# A crystal with a chosen bulk modulus from among crystals of four elements

The question here is which of 16 crystals of four elements has a bulk modulus of 108.5 GPa, within 5.0 GPa. The bulk modulus is calculated with MACE-MPA-0 in MACE, for one candidate at a time.

Earlier calculations provide the mean nearest-neighbour distance for every candidate, as collected below.

\begin{tabular}{lr}
\hline
candidate & mean nearest-neighbour distance (Å) \\
\hline
BaSc2ZrO6 (P2\_1/c) & 2.06 \\
Mg2Zn2Te3Se (R3m) & 2.67 \\
Ca2MgGe2Pb (P-4m2) & 2.97 \\
LaYNb2O8 (C2) & 1.99 \\
Lu2ScGaS6 (P-6m2) & 2.51 \\
RbKSb2O6 (P4/mmm) & 2.19 \\
AlIn4Sb2As3 (R3m) & 2.69 \\
HfSiGe2O8 (P-1) & 1.86 \\
BaRu2PbO6 (P4/mmm) & 2.17 \\
FePdAs2Se2 (P2\_1) & 2.40 \\
Ba3Zr2TiO9 (P4/mmm) & 2.23 \\
GaInSbN (P3m1) & 2.21 \\
AlCuSb2P2 (C2) & 2.41 \\
FeNiSi2O6 (R-3) & 1.70 \\
Ga2In2Sb3As (R3m) & 2.68 \\
La4Zr3HfO14 (R-3m) & 2.18 \\
\hline
\end{tabular}

Earlier results for crystals of four elements show that those with a larger mean nearest-neighbour distance mostly have a lower bulk modulus. This guides the choice among the candidates.

For the first candidate, RbKSb2O6, the bulk modulus is found to be 126.3 GPa. Being too high, this points towards a larger mean nearest-neighbour distance. The candidate Ba3Zr2TiO9, with a mean nearest-neighbour distance of 2.23 Å, gives 153.6 GPa. The result for Ba3Zr2TiO9 has moved away from the target, against the rule of thumb, so the mean nearest-neighbour distance cannot be all that counts. The search nevertheless goes on. To bring the result down, a crystal with a larger mean nearest-neighbour distance is chosen, namely AlCuSb2P2 at 2.41 Å, and it yields 41.7 GPa. Since the result falls short of the target, we turn to a smaller mean nearest-neighbour distance and take FePdAs2Se2, with 2.40 Å, which gives 104.3 GPa. That agrees with 108.5 GPa within the tolerance, so this crystal is the one we were looking for.